The task is to find, among 14 crystals of space group P2/m, a crystal whose minimum direct gap is 6.269 eV. A deviation of 0.200 eV is allowed. The calculations use PBE in SIESTA, one crystal after another.

We already know the volume per atom of every candidate from earlier calculations. The values are as follows.

| candidate | volume per atom (Å³) |
|---|---|
| Mg4SiSnO8 | 10.4 |
| Zn4SiSnO8 | 10.6 |
| Cd4SiSnO8 | 12.3 |
| LaYF6 | 16.7 |
| Hf3TiO8 | 12.2 |
| YScAl2N4 | 10.9 |
| LaLuF6 | 16.3 |
| LaScF6 | 15.3 |
| MgZn4CdO6 | 10.7 |
| ZrHf3O8 | 12.9 |
| Mg5ZnO6 | 9.9 |
| LuYF6 | 14.6 |
| La4SeSO4 | 20.6 |
| Ca5ZnO6 | 13.5 |

To choose, we look at earlier results for crystals of space group P2/m. There, a larger minimum direct gap mostly goes with a larger volume per atom.

We start with Hf3TiO8. The result is 2.283 eV.

Too low. We move to a larger volume per atom and choose LaYF6 (16.7 Å³). This gives 6.476 eV.

A straight line through the last two results puts the target at a volume per atom of about 16.5 Å³. Of the crystals left, LaLuF6 comes nearest, with 16.3 Å³. It gives 6.401 eV.

This crystal meets the target of 6.269 eV. We stop after three runs.